The task was to find the strain along [001] under uniaxial stress that brought the transverse strain of Mn2Fe3Ni3Pt4 (Amm2) to 0.8 %, within 0.1 %. Each run was a MACE-MPA-0 calculation done in MACE 0.3.16. We could only run calculations at -3, -1.5, +1.5 and +3 %, so we limited the search to these settings.

As a starting point we chose -1.5 %. The result was 0.5 %. At this point the value was too low. We knew that a crystal that is stretched in one direction usually shrinks across it, so we chose -3 % as the next setting, on the side that this pointed to. It gave 1.0 %. The search finished with no match. Between the neighbouring settings -3 % and -1.5 % the result passed through the target of 0.8 %, but neither run came within the tolerance. The closer of the two was -3 %, which gave 1.0 %. A straight line through both results reached the target at about -2.4 %.